To find which of 8 crystals of space group Imma that contain sulfur reaches a bulk modulus of 69.57 GPa within 2.00 GPa, calculations with PBE in the unnamed plane-wave code are made candidate by candidate. The table below summarises the volume per atom of the candidates, known from earlier calculations.

| candidate | volume per atom (Å³) |
|---|---|
| CrAlCdS4 | 19.71 |
| SnSeS | 26.30 |
| ZrHfSi2S2 | 16.96 |
| ZnCdSiS4 | 19.91 |
| ZnCdGeS4 | 20.86 |
| ZrSnS4 | 24.47 |
| ZrPtS4 | 21.86 |
| MgAlInS4 | 21.09 |

Earlier results for crystals of space group Imma that contain sulfur show that those with a larger volume per atom mostly have a lower bulk modulus, which guides the choice among these candidates. First comes ZrSnS4, with a bulk modulus of 36.05 GPa. Too low a result calls for a smaller volume per atom, and MgAlInS4, with 21.09 Å³, gives 70.58 GPa. The crystal thus meets the target within the tolerance, and the search ended.